PBEsol calculations with VASP 6.6.1 locate the strain along [010] under uniaxial stress giving AlSb (Cmcm) a density of 5.33 g/cm³ (tolerance 0.01 g/cm³). The accessible settings are restricted to -3, -1.5, 0, +1.5 and +3 %.

The run at 0 % returns 5.37 g/cm³.

The current value is too high, and stretching a crystal usually lowers its density. The search therefore moves to +1.5 %, with 5.33 g/cm³.

This is within tolerance of the target, and no further runs are needed.